This section asks what biaxial strain in the (0001) plane brings the density of Sb2TeSe2 (R-3m) to 6.319 g/cm³. A tolerance of 0.009 g/cm³ applies, and the calculations use LDA in CP2K. The accessible settings are limited to -1, 0, +1 and +2 %.

The first setting tried is 0 %. It gives 6.437 g/cm³. The value so far is too high. It is known that stretching a crystal usually lowers its density. The next run therefore uses +1 %, which gives 6.376 g/cm³. Fitting a straight line through the last two runs suggests about +1.9 %. At +2 %, the nearest available setting, the value is 6.319 g/cm³. With this value the target is reached within the tolerance. The search is complete.